A target density among crystals that contain zirconium

Which of 12 crystals that contain zirconium has a density of 6.76 g/cm³, within 0.10 g/cm³? The density is calculated with PBE+D3(BJ) in GPAW, one candidate at a time. The known mean atomic masses of the candidates are listed below.

| candidate | structure | mean atomic mass (u) |
|---|---|---|
| ZrSe2 | Pa-3 | 83.1 |
| ZrTiTe4 | P-3m1 | 108.2 |
| Zr2Hf2SnS10 | P-3m1 | 65.2 |
| ZrTiN2Cl2 | Pmm2 | 39.7 |
| ZrHf3Se8 | P-1 | 104.9 |
| ZrTiTe4 | C2/m | 108.2 |
| ZrSnAs2I2 | P2/m | 102.3 |
| Zr2TiSe2S4 | P-3m1 | 57.4 |
| ZrHfSe3S | P3m1 | 89.8 |
| Mg2ZrGeO6 | Pmm2 | 30.8 |
| ZrSnSe2S2 | Pm | 72.0 |
| ZrSnSe4 | P2/m | 87.6 |

In crystals that contain zirconium, as earlier results show, the density mostly rises with the mean atomic mass: a higher mean atomic mass goes with a higher density. This guides the search.

The first calculation, for Zr2TiSe2S4, gives 4.48 g/cm³. The value lies below the target, so the next candidate needs a higher mean atomic mass. ZrTiTe4 (P-3m1), with 108.2 u, gives 6.78 g/cm³. This crystal meets the target, which ends the search after two runs.